Which strain along [001] under uniaxial stress brings the transverse strain of CsSnI3 (cubic perovskite) to -0.121 % within 0.020 %? r2SCAN runs in GPAW decide it. Runs are possible only at -2, -1, +1 and +2 %.

At -1 % the result is 0.116 %.

The value is too high. Since a crystal that is stretched in one direction usually shrinks across it, the next setting is +1 %, which gives -0.111 %.

The target of -0.121 % is met within tolerance, so the search stops here.